Finding the strain along [11-20] under uniaxial stress that gives W3MoSe6S2 (P3m1) a set effective hole mass

At which strain along [11-20] under uniaxial stress does the effective hole mass of W3MoSe6S2 (P3m1) come to 1.030 mₑ, within 0.010 mₑ? We find out with rev-vdW-DF2 in CP2K. All structures are first relaxed with PBE+D3(BJ). Only then do we compute the values. Only a fixed set of settings is available: -2.4, -1.2, 0, +1.2 and +2.4 %.

The first run, at 0 %, gives 0.976 mₑ. The value is too low. One run does not show which way to go, so we try -2.4 %. It gives 1.085 mₑ.

The last two runs give a linear estimate of about -1.2 %. We choose -1.2 %, the closest setting, and find 1.028 mₑ. We are within the tolerance now, and the search stops after three runs.